We looked for the biaxial strain in the (0001) plane at which the mean nearest-neighbour distance of Si2Ge7Sn (R3m) comes to 2.488 Å, give or take 0.001 Å. All runs were done with PET-OMat-S in UPET. We only have calculations at 0, +0.75, +1.5 and +2.25 %, so those are the settings to choose from.

At 0 %, the first result is 2.478 Å. So far the result is too low. We know that stretching a crystal usually moves its atoms apart, so the search moves to +0.75 %. That run gives 2.482 Å. Still short of the target, though moving the right way. Going on to +1.5 % gives 2.485 Å. Drawing a straight line through the last two results puts the target near +2.25 %. The nearest setting we can use is +2.25 %, with a result of 2.488 Å. It is within the tolerance, so the search is done after four runs.

All runs mentioned so far are collected below, in the order they were carried out.

| strain (%) | mean nearest-neighbour distance (Å) |
|---|---|
| 0 | 2.478 |
| 0.75 | 2.482 |
| 1.5 | 2.485 |
| 2.25 | 2.488 |